# Finding a target minimum direct gap among crystals of four elements

Among 12 crystals of four elements, we look for one whose minimum direct gap is 4.66 eV, to within 0.20 eV. Each candidate is calculated separately with HSE06, using the unnamed plane-wave code. The table below summarizes the formation energy of each candidate, taken from earlier calculations.

| candidate | structure | formation energy (eV/atom) |
|---|---|---|
| GaInHgTe4 | I-4 | −0.42 |
| CaHf2PbO6 | Imm2 | −2.99 |
| Al3AgAs2Se2 | P-4m2 | −0.68 |
| MgBeGe2As4 | I-4 | −0.26 |
| ScZnAsSe | R3m | −0.96 |
| Ba2YTaO6 | C2/m | −3.30 |
| Y3Si5N9O | Pbcm | −1.66 |
| Y3Sc2AlN6 | C2/m | −1.67 |
| LuScTa2O8 | I-4m2 | −3.16 |
| Al4GeSb2Se | I-42m | −0.33 |
| K2GaInS4 | I-4 | −1.09 |
| ZnGaAgSe3 | Cm | −0.66 |

The choice is guided by what earlier results show for crystals of four elements. Within this group, a higher formation energy mostly comes with a smaller minimum direct gap.

Our starting candidate is ZnGaAgSe3. Its minimum direct gap turns out to be 1.10 eV. Since the value is too low, the next candidate should have a lower formation energy. We take CaHf2PbO6, with −2.99 eV/atom, which gives 4.68 eV. This crystal is the one we were looking for, so the search ends here.